The task is to find the biaxial strain in the (100) plane at which HfTi3VN5 (Cm) has a mean nearest-neighbour distance of 2.0756 Å, within 0.0004 Å. I use r2SCAN in VASP 6.6.1 for the calculations. Runs are available at -1, 0, +1 and +2 % and at no other setting.

At +2 %, the first result is 2.0789 Å. The current result is too high. I use the fact that stretching a crystal usually moves its atoms apart to choose the side, and run 0 %. The result is 2.0727 Å. The linear estimate from the last two runs is about +0.9 %. I use +1 %, the nearest available setting, which gives 2.0756 Å. The result lies within the tolerance, so I am done after three runs.